At which share of Zr replaced by Sn does Zr3GeO8 (I-42m) reach a lattice parameter a of 5.072 Å, within 0.003 Å? MACE-MPA-0 calculations in MACE answer this. Runs can be made at 0, 33.3, 66.7 and 100 % only.

First, at 33.3 %, the result is 5.063 Å. Too low, so a probe at 100 % follows and gives 4.998 Å. Reversing direction, the run at 0 % gives 5.077 Å. Result: no setting found. 5.072 Å falls between the values for 0 % and 33.3 %. Closest: 0 % (5.077 Å). Straight-line estimate: about 12 %.